The question addressed here is at which strain along [1-100] under uniaxial stress the mean nearest-neighbour distance of Mg2TiSiO6 (R3) reaches 1.8371 Å, within 0.0008 Å, and calculations with UPET 0.3.1 at the PET-MAD-S 1.6 level are used to answer it. It should be kept in mind that the available settings are limited to -3, -2, -1 and 0 %.

The search begins at 0 %, where the result is 1.8538 Å. The result so far was too high, and since stretching a crystal usually moves its atoms apart, the next run used -1 %, which gave 1.8488 Å. The last two results, joined by a straight line, point to a setting of about -3.3 %. The nearest one, -3 %, gives 1.8375 Å. This lies within the tolerance, and the search ended there.